The aim is to find, among 10 crystals of space group Amm2, a crystal with a volume per atom of 17.567 Å³, to within 0.400 Å³. Each candidate is calculated in turn with PBEsol in CP2K 2026.2. The mean atomic mass is already known for each candidate, as listed below.

```
candidate    mean atomic mass (u)
Zr3V2MoSi3                   61.8
TaVP2O10                     32.4
ZrGeO3                       42.4
TaVSb2O10                    45.4
BaSrCu2Ge6                   78.8
BaTiS3                       56.3
Na2Ta2P3Cl3                  60.7
BaSrTi2O6                    41.7
BaTiSe3                      84.4
BaTiO3                       46.6
```

Among crystals of space group Amm2, a higher mean atomic mass has mostly gone with a larger volume per atom in earlier results. This guides which candidate I try next.

Starting with BaTiO3, I obtain 12.838 Å³. Since the value falls short, I move to a higher mean atomic mass and choose BaSrCu2Ge6 (78.8 u). The result is 20.928 Å³. A straight line through the last two results puts the target at a mean atomic mass of about 65.4 u. Of those left, Zr3V2MoSi3 comes nearest (61.8 u), and it gives 16.286 Å³. The search closes without a hit. Aiming at 17.567 Å³, I expected the wanted mean atomic mass to fall between 61.8 u and 78.8 u, following the results so far and the search rule. No candidate left untried falls in that range. My closest result was 16.286 Å³, for Zr3V2MoSi3.